Here we search for the biaxial strain in the (001) plane at which the volume per atom of Mg2Zn2TeSe3 (Fmm2) equals 26.85 Å³ to within 0.03 Å³, using SevenNet-0 in SevenNet. We can only run the calculation at -1.5, -0.75, 0, +0.75 and +1.5 %.

The starting point is 0 %, with a result of 26.72 Å³. The value so far is too low. Since stretching a crystal usually gives it more volume, the next setting to try is +1.5 %, which gave 27.01 Å³.

The linear estimate from the last two runs is about +0.67 %. The nearest setting we can use is +0.75 %, and it gives 26.87 Å³. With that, the result is within the tolerance and the search is done.

Below is the full list of runs described so far, in the order in which they were made.

```
strain (%)  volume per atom (Å³)
0                          26.72
1.5                        27.01
0.75                       26.87
```